Candidates among crystals that contain mercury for a required Fermi velocity

A Fermi velocity of 6.957 ×10⁵ m/s, within 0.300 ×10⁵ m/s, was sought among 11 crystals that contain mercury by calculating one candidate at a time with LDA (VWN) in FLEUR MaX-R8.1. The structures used had been relaxed beforehand with PBEsol.

The following table gives the known mean atomic mass of every candidate.

```
candidate              mean atomic mass (u)
GaHg3 (I4/mmm)                        167.9
CdHgSb (half-Heusler)                 144.9
SrHg (CsCl type)                      144.1
HgPbTeS (P4/mmm)                      141.9
NiHgO2 (R-3m)                          72.8
HgSnPb2 (Cm)                          183.4
NiCu2Hg (P4/mmm)                       96.6
HgCdTe2 (R-3m)                        142.1
CdHgO2 (P4/mmm)                        86.2
MgHgSe2 (R-3m)                         95.7
NiHg3 (Cu3Au type)                    165.1
```

For crystals that contain mercury, earlier results indicate that the Fermi velocity is mostly higher where the mean atomic mass is higher. This was taken into account when the candidates were chosen.

1. For NiCu2Hg, the first candidate, the calculation gave 5.755 ×10⁵ m/s.
2. As the value fell short of the target, HgPbTeS, whose mean atomic mass is higher at 141.9 u, was calculated next and gave 6.672 ×10⁵ m/s.

The search was accordingly concluded, this crystal being the one that was looked for.